A screen of crystals of space group C222 that contain aluminium for a chosen maximum zone-centre phonon frequency without LO shift

The task is to find, among 8 crystals of space group C222 that contain aluminium, a crystal with a maximum zone-centre phonon frequency without LO shift of 293.26 cm⁻¹, within 6.00 cm⁻¹. Each candidate is calculated in turn with PBEsol in the unnamed plane-wave code. For each candidate, the mean nearest-neighbour distance is known from earlier calculations and appears below.

```
candidate    mean nearest-neighbour distance (Å)
AlGa2In3P6                                 2.417
Al5InSb6                                   2.678
Al5InP6                                    2.382
V2Zn5Al                                    2.651
Al5InAs6                                   2.470
AlGa5P6                                    2.357
GaAlSb2                                    2.807
AlGa2In3Sb6                                2.707
```

In earlier results for crystals of space group C222 that contain aluminium, mean nearest-neighbour distance and maximum zone-centre phonon frequency without LO shift mostly move in opposite directions: a larger mean nearest-neighbour distance tends to mean a lower maximum zone-centre phonon frequency without LO shift.

For Al5InSb6, the first candidate, we obtain 327.46 cm⁻¹. We need to come down, so we try a larger mean nearest-neighbour distance: GaAlSb2 at 2.807 Å, which gives 256.76 cm⁻¹. A linear estimate from the last two results points to a mean nearest-neighbour distance near 2.740 Å. Among those left, AlGa2In3Sb6 is closest with 2.707 Å, and its result is 296.37 cm⁻¹. This is close enough, so the search ends with this crystal after three runs.